Finding the right share of Mg replaced by Be for a chosen lattice parameter a in MgC2 (rutile)

We set out to find which share of Mg replaced by Be gives MgC2 (rutile) a lattice parameter a of 3.7463 Å, within 0.0300 Å, by calculating with r2SCAN+rVV10 in VASP 6.6.1. The calculations can only be run at a fixed set of settings, however: 0, 25, 50, 75 and 100 %.

At 50 %, the starting point, the result is 3.6769 Å. That is too low, and a single run does not show which way to go, so a second is made at 25 %. It gives 3.8147 Å. No available setting hits the target. The neighbouring settings 25 % and 50 % bracket 3.7463 Å, yet both miss it by more than the tolerance allows. The nearest result comes from 25 %, with 3.8147 Å. Interpolating linearly between them puts the target at roughly 37 %.